Which of 12 crystals that contain cadmium has a band gap within 0.07 eV of 1.27 eV? Candidates are calculated one by one with revPBE+D3(BJ) in Quantum ESPRESSO 7.5. All structures had previously been relaxed with PBE. Known values of mean atomic mass for all candidates are listed here.

```
candidate  structure  mean atomic mass (u)
Cd2SeS          P3m1                  84.0
ZnCd3Te4          Cm                 114.1
ZnCd3S4           Cm                  66.4
SrCdSi3         I4mm                  56.9
CdF2        fluorite                  50.1
MgIn4CdO8      F-43m                  51.7
CdSnO3           R32                  55.8
CdS         wurtzite                  72.2
CdSiO3           R32                  37.7
CdSb4         P2_1/c                 119.9
ZnCd3Se4          Cm                  89.8
AlInCdO4         R3m                  45.5
```

The candidates are crystals that contain cadmium. For such crystals that contain cadmium, earlier results link a higher mean atomic mass with a smaller band gap in most cases. The choice relies on this link.

The first calculation, for ZnCd3Te4, yields a band gap of 0.76 eV. The value falls short of the target, so the search moves to a lower mean atomic mass. ZnCd3Se4, at 89.8 u, gives 0.71 eV. The result for ZnCd3Se4 moved away from the target, against the rule of thumb, so mean atomic mass alone does not decide the outcome. The search continues. To bring the value up, ZnCd3S4 is calculated next, with a lower mean atomic mass of 66.4 u. It yields 1.34 eV. This crystal is the one that was looked for, and the search ends here.